**Locating a required Young's modulus among crystals of three elements**

This search aims to identify, among 14 crystals of three elements, one whose Young's modulus equals 276.9 GPa within 9.0 GPa. The Young's modulus of each candidate is computed individually with LDA in Quantum ESPRESSO 7.5. The following table gives, for each candidate, the volume per atom taken from earlier calculations.

```
candidate     structure  volume per atom (Å³)
Sc3Au2Pt          P-3m1                 17.76
Li4IBr3           Pm-3m                 20.30
Li4I3Br           Pm-3m                 23.16
LiAlSi     half-Heusler                 16.61
Ca2PI              R-3m                 27.29
TiSiC2             P3m1                 11.21
ScInN2            P-4m2                 14.37
Ba3MgO4           Pm-3m                 18.46
Pb4SeS3           Pm-3m                 25.56
GaInO3         P6_3/mmc                 11.20
ScAlN2           P4/mmm                  9.69
Cd2TeSe            P3m1                 30.12
VRuSi      half-Heusler                 14.77
Zn4TeO7           F-43m                 13.02
```

In earlier results for crystals of three elements, the volumes per atom and Young's moduli mostly move in opposite directions: a larger volume per atom goes with a lower Young's modulus. The search draws on this. For ScInN2, the first candidate, the result is 122.7 GPa. The result lies below the target. Moving to a smaller volume per atom, the next candidate is ScAlN2 (9.69 Å³), which gives 441.3 GPa. A straight line through the last two results puts the target at a volume per atom of about 12.10 Å³. Of the remaining candidates, TiSiC2 comes closest (11.21 Å³), and it gives 206.1 GPa. From the last two results, a straight line gives a volume per atom of about 10.75 Å³ as the estimate for the target. The candidate closest to it among those remaining is GaInO3 (11.20 Å³), for which the calculation gives 214.1 GPa. No remaining candidate has a volume per atom in the range indicated by the search, from 9.69 Å³ to 11.20 Å³, and the search is therefore closed. That range follows from the results so far together with the rule applied throughout. Of the crystals computed, GaInO3 came closest, with 214.1 GPa.